## Ni3PtSi4 (Pm): biaxial strain in the (010) plane required for a given volume per atom

At which biaxial strain in the (010) plane does the volume per atom of Ni3PtSi4 (Pm) come to 13.294 Å³, within 0.020 Å³? This is determined by calculations with PBE in CP2K. No settings other than -1.2, 0, +1.2 and +2.4 % can be run.

At −1.2 %, the first calculation yields 12.953 Å³. Status: the value is too low. It is known that stretching a crystal usually gives it more volume. Setting 0 % lies on the side this indicates, and its result is 13.069 Å³.

A straight line through the last two runs reaches the target at about +2.3 %. The nearest available setting, +2.4 %, gives 13.307 Å³. The search ends here, since the result is close enough to the target. Total: three runs.